This search looks for the shear strain between [1-100] and [0001] that brings the basal-plane lattice thermal conductivity at 300 K of Al2BAs3 (P3m1) to 31.13 W/(m K) within 0.10 W/(m K). All runs use PBEsol in GPAW. For now, the runs are limited to the settings 0, +1.2, +2.4 and +3.6 %.

A first run at 0 % comes out at 31.85 W/(m K). Starting from an end setting gave a result that is too high. The search therefore proceeds in the one direction left open, to +2.4 %, where the result is 30.60 W/(m K). Following a linear estimate from the last two results, the target lies near +1.4 %, so the next run is at +1.2 %. It gives 31.11 W/(m K). The target is reached at +1.2 %, with 31.11 W/(m K). In total, three runs were needed.